## Search over pressure for a target lattice parameter c of CoWP (Pnma)

The task was to determine at which pressure CoWP (Pnma) has a lattice parameter c of 6.70 Å to within 0.01 Å. I answered it with PBE runs in VASP 6.6.1. Calculations can be carried out at 0, 3, 6 and 12 GPa and at no other setting.

The first run, at 0 GPa, gave 6.75 Å. The value so far is too high. Since pressure usually shortens the lattice parameters, I moved to 6 GPa, which gave 6.70 Å. The result lies within the tolerance of the target, so no further runs are needed.